This workflow searches 14 crystals that contain manganese for a net spin moment per atom of 1.608 μB, accepting results within 0.040 μB. Each candidate is calculated in turn with optB86b-vdW in VASP. These calculations start from structures that had already been relaxed with PBEsol. The candidates and their density of states near the Fermi level, as found in earlier calculations, are as follows.

```
candidate   structure  DOS within 0.2 eV of the Fermi level (states/eV per atom)
Y2MnCoO6        P-6m2                                                        0.4
MnCoSi       P6_3/mmc                                                        0.8
MnFeNi6        P4/mmm                                                        0.8
MnCu2SnS4       I-42m                                                        0.2
MnAlGe         P4/nmm                                                        0.5
Mn2Fe2Co         C2/m                                                        1.4
MnCu2SnS4         I-4                                                        0.1
MnAu2          I4/mmm                                                        0.3
Mn3Fe4           R-3m                                                        1.2
MnAl2Fe        P4/mmm                                                        0.8
Mn3W3B4          Amm2                                                        0.6
MnCu2SnSe4      I-42m                                                        0.2
Rb2MnAgF6       Fm-3m                                                        0.2
MnTe         wurtzite                                                        0.7
```

In earlier results for crystals that contain manganese, crystals whose density of states near the Fermi level is higher mostly have a net spin moment per atom that is larger as well. This trend steers the search. We begin with MnCu2SnSe4, which gives 0.591 μB. Since the value is too low, MnCoSi is tried next because of its higher density of states near the Fermi level of 0.8 states/eV per atom. Its result is 0.815 μB. The last result is short of the target, so the search moves to Mn2Fe2Co, which has a higher density of states near the Fermi level (1.4 states/eV per atom). It returns 1.585 μB. As this falls within the tolerance, the search ends with this crystal after three runs.